### Locating the biaxial strain in the (001) plane that yields the required band gap in Cd2SeSO8 (Amm2)

Runs with PBE+D3(BJ) in CP2K are used to determine the biaxial strain in the (001) plane at which Cd2SeSO8 (Amm2) has a band gap of 1.986 eV, within 0.005 eV. Runs can be carried out at -1.6, -0.8, 0, +0.8 and +1.6 %, and nowhere in between.

The search begins at 0 %, which gives 2.014 eV. As the result is too high and the direction is not yet known, a further run is made at −1.6 %. This gives 2.062 eV. A linear estimate from the last two runs puts the target at roughly +0.93 %. The closest setting available is +0.8 %, and it gives 1.986 eV. The result is within the tolerance, and no further runs are needed.